The task: among 12 crystals that contain selenium, find a crystal with a minimum direct gap of 1.843 eV, within 0.060 eV. GPAW with PBE calculates one candidate after another.

Earlier calculations give the formation energy of each candidate, as the following table lists.

```
candidate           formation energy (eV/atom)
ZnBeTeSe (R3m)                          -0.561
Zr2HfTiSe8 (I-42m)                      -1.019
GeSnTeSe (P4mm)                         -0.246
SrTiCu2Se4 (Ama2)                       -0.941
GePb2SeS2 (P3m1)                        -0.423
Na3SrYSe4 (P-43m)                       -1.270
KLuTeSe (Pmm2)                          -1.267
Zn5Cd5Se8S2 (Cm)                        -0.661
Ge8Te3Se2S3 (C2/m)                      -0.143
GaTlTeSe (Fmmm)                         -0.458
BiSb3Te4Se2 (Cm)                        -0.186
Cd6Te2SeS3 (P31m)                       -0.554
```

Earlier results for crystals that contain selenium guide the search. In these crystals, the minimum direct gap is mostly smaller when the formation energy is higher.

The first candidate, Cd6Te2SeS3, gives 0.311 eV. Since the value is too low, we choose Na3SrYSe4, with a lower formation energy of -1.270 eV/atom. The calculation gives 2.566 eV. The last two points, on a straight line, place the target near a formation energy of -1.040 eV/atom. We choose Zr2HfTiSe8, whose formation energy of -1.019 eV/atom comes closest, and obtain 0.289 eV. A linear estimate from the last two results points to a formation energy near -1.190 eV/atom. The closest remaining candidate is KLuTeSe (-1.267 eV/atom), which yields 1.802 eV. This value meets the target of 1.843 eV, so the search has found its crystal.